## Finding a crystal with a given maximum zone-centre phonon frequency without LO shift among crystals that contain selenium

Which of 10 crystals that contain selenium has a maximum zone-centre phonon frequency without LO shift of 412.0 cm⁻¹, within 8.0 cm⁻¹? To answer this, PBE+D3(BJ) calculations are run in VASP on one candidate after another.

The following table collects the volume per atom of every candidate, taken from earlier calculations.

```
candidate,structure,volume per atom (Å³)
W2Mo2SeS7,P3m1,17.628
TaSe2,R-3m,21.475
WSeS,P6_3mc,18.560
WMoTeSe3,P3m1,20.848
SbSeBr,Pnma,28.170
MgSe,wurtzite,25.825
GaSbTeSe2,R3m,25.126
ScSbTeSe2,R3m,26.224
Al2Se2BrCl,Pmm2,22.551
W2Se3S,P-6m2,19.225
```

Among crystals that contain selenium, earlier results show that those with a larger volume per atom mostly have a lower maximum zone-centre phonon frequency without LO shift. This trend guided the choice of candidates.

As a starting point, GaSbTeSe2 is calculated, giving a maximum zone-centre phonon frequency without LO shift of 204.9 cm⁻¹. Since the result lies below the target, the next candidate should have a smaller volume per atom. This is W2Mo2SeS7, with 17.628 Å³, and its calculation gives 465.3 cm⁻¹. By a linear estimate from the last two runs, the target lies at a volume per atom of about 19.163 Å³. The calculation for the nearest remaining candidate, W2Se3S with 19.225 Å³, gives 412.2 cm⁻¹. This crystal therefore meets the target of 412.0 cm⁻¹, and no further candidates need to be examined.